Using SevenNet 0.13.0 and SevenNet-l3i5, a series of runs was performed on LuGaO3 (R3) to locate the share of Lu replaced by In at which its density equals 7.59 g/cm³ within 0.08 g/cm³. Runs can be carried out at 0, 25, 50, 75 and 100 % and at no other settings.

The value obtained at 0 %, the starting point, is 7.98 g/cm³. With the first run at the outermost setting and its value too high, only settings on the opposite side are left to consider. The next run, at 50 %, gives 7.20 g/cm³.

A straight line through the last two runs reaches the target at about 25 %. The nearest available setting, 25 %, gives 7.59 g/cm³. This result is close enough to the target, within the stated tolerance, and the search ends at this point.